Crystals of three elements: selection by net spin moment per atom

The task is to find, among 10 crystals of three elements, one with a net spin moment per atom of 0.39 μB to within 0.05 μB. Candidates are calculated one by one with optB88-vdW in SIESTA. The calculations start from structures relaxed beforehand with PBE. Values of the density of states near the Fermi level from earlier calculations are given for each candidate in the table below.

| candidate | DOS within 0.2 eV of the Fermi level (states/eV per atom) |
|---|---|
| La2Al3Fe (R-3m) | 0.87 |
| HfVO4 (I-4m2) | 0.58 |
| MnCo2Pt (P4mm) | 1.23 |
| Al2CoRh (P4/mmm) | 0.38 |
| CoRu3Si4 (Pm) | 0.63 |
| Co3Cu3Sn2 (R-3m) | 1.09 |
| Co2CuAg (P-6m2) | 1.06 |
| Lu2Al3Fe (R-3m) | 0.80 |
| Fe2Ni5Ir (I4/mmm) | 0.87 |
| TiVO4 (I-4m2) | 0.54 |

Among crystals of three elements, a higher density of states near the Fermi level has mostly gone with a larger net spin moment per atom in earlier results, and the choice is guided by this.

Starting with Lu2Al3Fe, one obtains 0.32 μB. With the result below the target, La2Al3Fe follows, having a density of states near the Fermi level of 0.87 states/eV per atom, which is higher. Its result is 0.37 μB. This crystal meets the target within the tolerance and is the one sought, found after two runs.